# Se (P3_221): the strain along [0001] under uniaxial stress required for a given minimum direct gap

For Se (P3_221), the strain along [0001] under uniaxial stress was sought at which the minimum direct gap equals 0.27 eV, within 0.02 eV. The answer was obtained from PBEsol+D3(BJ) calculations in PySCF. All structures used here had first been relaxed with PBE+D3(BJ). The settings at which runs are possible are limited to -2, -1, 0 and +1 %.

First, a run at 0 % was made, giving 0.39 eV. Too high a value was obtained, and one run does not show which way to go. A second run at -2 % gave 0.63 eV. A straight line through the last two results gives about +1.0 % for the target. The nearest available setting is +1 %, which gave 0.27 eV. This lies within the tolerance, and the search was stopped after three runs.